How biaxial strain in the (100) plane controls the mean nearest-neighbour distance of Ni2PtIrSi4 (Pm)

We look for the biaxial strain in the (100) plane that gives Ni2PtIrSi4 (Pm) a mean nearest-neighbour distance of 2.348 Å, to within 0.002 Å. Each run is a PBE calculation in VASP. For this search, the available settings are -2, -1, 0, +1 and +2 %. Values in between cannot be calculated.

We start at 0 %. The result is 2.366 Å.

We know that stretching a crystal usually moves its atoms apart. The current value is too high. This points to -1 % as the next setting. The result is 2.357 Å.

Next comes a linear estimate. The last two runs point to about -2.0 %. At -2 %, the closest setting, the result is 2.348 Å.

It meets the tolerance. In total the search took three runs.

Here are the runs, in the order in which they were carried out.

\begin{tabular}{lr}
\hline
strain (\%) & mean nearest-neighbour distance (Å) \\
\hline
0 & 2.366 \\
-1 & 2.357 \\
-2 & 2.348 \\
\hline
\end{tabular}